## The biaxial strain in the (001) plane at which MnCdTe2 (Cm) has the wanted density

The question is which biaxial strain in the (001) plane gives MnCdTe2 (Cm) a density of 5.089 g/cm³, to within 0.009 g/cm³. I answered it with SevenNet-0 calculations in SevenNet 0.13.0. Runs are only available at -2, -1, 0, +1 and +2 %.

At −1 % the result is 5.184 g/cm³.

Since stretching a crystal usually lowers its density and the value so far is too high, +1 % is the next setting to try. It gives 5.091 g/cm³. This is within the tolerance, and the search is done.